## Which of the crystals of two elements has the wanted maximum zone-centre phonon frequency without LO shift

The question was which of 9 crystals of two elements reaches a maximum zone-centre phonon frequency without LO shift of 389.08 cm⁻¹ within 7.00 cm⁻¹, and we answered it by calculating one candidate at a time with r2SCAN+rVV10 in the unnamed code. Earlier calculations provide the mean nearest-neighbour distance for the candidates, as summarised in the table.

| candidate | structure | mean nearest-neighbour distance (Å) |
|---|---|---|
| PtS2 | P6_3mc | 2.3873 |
| MoS2 | P6_3mc | 2.4182 |
| WS2 | P6_3mc | 2.4175 |
| VS2 | P6_3mc | 2.3564 |
| BN | P-6m2 | 1.4435 |
| ZrS2 | P6_3mc | 2.5654 |
| SnS2 | P6_3mc | 2.5712 |
| PbS | rock salt | 2.9709 |
| GeSe | Pnma | 2.5553 |

The choice is guided by earlier results for crystals of two elements, in which a larger mean nearest-neighbour distance mostly came with a lower maximum zone-centre phonon frequency without LO shift. The first candidate is BN, whose maximum zone-centre phonon frequency without LO shift comes out as 1374.93 cm⁻¹. The result exceeds the target, so the next choice was GeSe, with its larger mean nearest-neighbour distance of 2.5553 Å. It gives 235.72 cm⁻¹. The last two results, taken on a straight line, call for a mean nearest-neighbour distance near 2.4056 Å, and the best match remaining, WS2 with 2.4175 Å, gives 386.67 cm⁻¹. This lies within the tolerance around the target of 389.08 cm⁻¹, so this crystal is the one sought, found after three runs.